Looking for the strain along [100] under uniaxial stress that gives ZrHf2TiO8 (Pmm2) a minimum direct gap of 2.45 eV (within 0.01 eV). Using PBE in VASP 6.6.1. The available settings are -1.5, 0, +1.5 and +3 %. Nothing in between can be run.

At 0 % the value is 2.41 eV. Too low. Probe at -1.5 % to find the direction. It gives 2.45 eV. Close enough to 2.45 eV. Search done after two runs.